Calculations with PBE in VASP were run to find the strain along [001] under uniaxial stress that brings the band gap of Si3Ge3N8 (Pm) to 2.972 eV, within 0.009 eV. At present, runs can be set up at -1, 0, +1 and +2 % only.

The search begins at 0 %, which gives 3.115 eV. One run leaves the direction open, and the value is too high. The second run, at +1 %, gives 3.054 eV. From a linear estimate through the last two runs, the target lies at about +2.3 %. The closest setting, +2 %, gives 2.977 eV. Since the result falls within the tolerance of the target, the search ends.